**A survey of crystals that contain zinc for a target effective hole mass**

The question is which of 12 crystals that contain zinc has an effective hole mass of 1.153 mₑ, to within 0.030 mₑ. The effective hole mass is calculated for one candidate at a time with VASP 6.6.1 at the HSE06 level. Structural relaxation had been carried out in advance with PBEsol.

For each candidate the band gap has been computed before, and the results are set out here.

```
candidate,band gap (eV)
Zn4Te2SeS (Cm),1.922
Zn3PbSe2S2 (Cmm2),1.535
MgZn3Se2S2 (Cmm2),2.984
ZnCd3Te4 (Cm),1.702
Mg3ZnTe4 (Cm),2.611
MgZnCd2Te4 (Cm),2.014
ZnCu2GeS4 (I-4),1.912
Mg2ZnHgTe4 (Cm),1.752
MgZn3Ge2O8 (R-3m),3.594
Zn3CdSe2S2 (Cmm2),2.436
Zn2GeO4 (spinel),3.366
ZnCu2SiS4 (I-4),3.031
```

The choice is guided by earlier results for crystals that contain zinc, in which the effective hole mass is mostly larger where the band gap is larger. The calculation for Zn4Te2SeS, the first candidate, yields 0.370 mₑ. To raise the result, a candidate with a larger band gap is needed, and Zn2GeO4 (3.366 eV) is calculated next, giving 1.168 mₑ. As the value lies within the tolerance of the target, this crystal is the one sought, found after two runs.